A minimum direct gap of 3.0 eV, within 0.2 eV, is looked for among 12 crystals of space group Pna2_1. Candidates are calculated singly with GLLB-SC in GPAW. The crystal structures had been relaxed with PBEsol before these calculations. Already available for all candidates is the mean atomic mass, as listed below.

| candidate | mean atomic mass (u) |
|---|---|
| MgSiN2 | 20.10 |
| NbAsO4 | 38.64 |
| ZnGeN2 | 41.51 |
| MgSiP2 | 28.58 |
| LiGaO2 | 27.17 |
| NaGaO2 | 31.18 |
| MgSiAs2 | 50.56 |
| GaCuO2 | 41.32 |
| MgGeN2 | 31.24 |
| ZnSiN2 | 30.37 |
| MgGeAs2 | 61.69 |
| ZnSnN2 | 53.03 |

Earlier results for crystals of space group Pna2_1 show that those with a higher mean atomic mass mostly have a smaller minimum direct gap. This was used to guide the choice of candidates.

1. For NaGaO2, the first candidate, a minimum direct gap of 6.0 eV is calculated.
2. The value lies above the target, and a candidate with a higher mean atomic mass is taken: MgSiAs2 (50.56 u), which gives 2.7 eV.
3. Too low a value is found, so the search moves to a lower mean atomic mass. For ZnGeN2, with 41.51 u, 3.1 eV is obtained.

Since the result lies within the tolerance of the target, the search among the crystals is ended here, after three runs.